Sought: a crystal among 13 films that contain iron whose net spin moment per atom is 1.727 μB, within 0.060 μB. The net spin moment per atom is obtained with PBEsol in VASP 6.6.1, for one candidate at a time. The density of states near the Fermi level of each candidate, known from earlier calculations, is listed in the following table.

```
candidate       crystal structure                     film  DOS within 0.2 eV of the Fermi level (states/eV per atom)
Fe2Ni5(100)                  C2/m                    5.0 Å                                                      1.215
AlFe3(111)             Cu3Au type                    4.2 Å                                                      1.147
FeCoB2(100)                Pmn2_1                    6.0 Å                                                      0.646
Fe2MoB4(001)                 Immm                    6.3 Å                                                      0.576
Fe2PdRu(110)               P4/mmm                    4.2 Å                                                      1.527
FeNi(100)                    C2/m                    4.1 Å                                                      1.185
FeGe(001)                   P2_13                   11.5 Å                                                      0.977
CaMnFeAs2(100)              I-4m2                    5.7 Å                                                      0.745
Fe3NiP2(100)               Pmn2_1                    7.0 Å                                                      0.855
GdFe2Ge2(100)              I4/mmm                    4.0 Å                                                      0.846
Mn6Fe9Pt5(111)                  –  11 Å, Mn at the surface                                                      1.245
FeCo2WP2(100)              Pmn2_1                    3.6 Å                                                      1.011
Fe3Ni5Ru2(101)                  –  10 Å, Ru at the surface                                                      1.230
```

Among films that contain iron, a higher density of states near the Fermi level has mostly been found together with a larger net spin moment per atom in earlier results, and the selection was guided accordingly.

Fe2PdRu(110) is calculated first. A net spin moment per atom of 1.815 μB is obtained. With the result too high, Mn6Fe9Pt5(111) is taken next, as its density of states near the Fermi level of 1.245 states/eV per atom is lower. It gives 2.325 μB. The result for Mn6Fe9Pt5(111) does not follow the rule of thumb and lies further from the target. Other factors besides the density of states near the Fermi level evidently play a part. The search continues. Since the value is too high, a candidate with a lower density of states near the Fermi level is chosen. FeCo2WP2(100) (1.011 states/eV per atom) gives 0.425 μB. A straight line through the last two results puts the target at a density of states near the Fermi level of about 1.171 states/eV per atom. Of the remaining candidates, FeNi(100) comes closest with 1.185 states/eV per atom, and it gives 1.762 μB. The target of 1.727 μB is matched within the tolerance by this crystal, and the search was closed after four runs.